Goal: find which of 9 crystals that contain lanthanum has a band gap of 2.94 eV, within 0.10 eV. The band gap is calculated for one candidate at a time with WC in FLEUR. Before these runs, all structures were relaxed using PBE.

Known mean atomic mass of each candidate:

```
candidate    structure  mean atomic mass (u)
LaYSc2O6         P-6m2                  41.4
La2O3            P-3m1                  65.2
LaMgGa           P-62m                  77.6
LaAl2      cubic Laves                  64.3
La2TiPbO6          R-3                  62.9
LaScO3           P-3m1                  46.4
LaPb3       Cu3Au type                 190.1
La2AlBiO6          R-3                  61.0
LaPd2Ge2        I4/mmm                  99.4
```

The choice follows earlier results for crystals that contain lanthanum: those with a higher mean atomic mass mostly have a smaller band gap.

First candidate: LaMgGa, with a band gap of 0.00 eV.

To raise the result, the next crystal has a lower mean atomic mass: LaYSc2O6, at 41.4 u. Its calculation gives 3.13 eV.

The last two results give a linear estimate of about 43.6 u for the mean atomic mass. Among the remaining crystals LaScO3 is closest, at 46.4 u. It gives 2.96 eV.

Close enough to 2.94 eV, so this crystal is the one looked for.